The target is a mean nearest-neighbour distance of 1.905 Å for HfTiV2O8 (P2). A deviation of up to 0.001 Å is acceptable. We change the pressure and calculate with PBEsol in SIESTA. Keep in mind that only a few settings are available. They are 0, 1.5, 3 and 4.5 GPa.

At 0 GPa, the first calculation yields 1.917 Å.

The current value is too high. Here the physics helps, since pressure usually brings the atoms closer together. The next setting is therefore 1.5 GPa. It gives 1.913 Å.

Draw a straight line through the last two runs. It reaches the target at about 4.5 GPa. The nearest available setting is 4.5 GPa, which gives 1.905 Å.

We have hit the target within the tolerance. The search is over.